# Tuning the volume per atom of GePbO2 (Cm) by pressure

This search varies the pressure for GePbO2 (Cm). The target is a volume per atom of 17.18 Å³, give or take 0.06 Å³. The calculations use rev-vdW-DF2 in VASP 6.6.1. The runs are limited to 0, 0.5, 1 and 2 GPa.

The first run, at 0 GPa, gives 17.57 Å³.

The current value is too high. The next setting follows from physics, because pressure lowers the volume per atom. We choose 0.5 GPa. It yields 17.18 Å³. The tolerance is met, so the search ends. It took two runs in total.